Our question is which of 9 crystals that contain indium has a maximum zone-centre phonon frequency without LO shift equal to 81 cm⁻¹, within a tolerance of 20 cm⁻¹. We answer it by calculating one candidate at a time, with r2SCAN in VASP 6.6.1.

The table below lists the mean nearest-neighbour distance of each candidate, as known from earlier calculations.

```
candidate  structure  mean nearest-neighbour distance (Å)
AlIn2AsN2       P3m1                                 2.12
In4PN3         P-43m                                 2.24
ScInN2           R3m                                 2.12
In6As5P         P3m1                                 2.62
GaInAs2          R3m                                 2.50
AlInBi2        P-4m2                                 2.81
Sc2GaInO6      P-3m1                                 2.07
InBi       rock salt                                 3.13
InN         wurtzite                                 2.16
```

Within crystals that contain indium, earlier results show that the maximum zone-centre phonon frequency without LO shift is mostly lower when the mean nearest-neighbour distance is larger. This observation guides the choice that follows.

1. The first candidate is InN, with a calculated maximum zone-centre phonon frequency without LO shift of 571 cm⁻¹.
2. This is too high, so we next choose a crystal with a larger mean nearest-neighbour distance: InBi, whose mean nearest-neighbour distance is 3.13 Å. It gives 89 cm⁻¹.

With this result we have found the crystal we were looking for, and no further candidates need to be examined.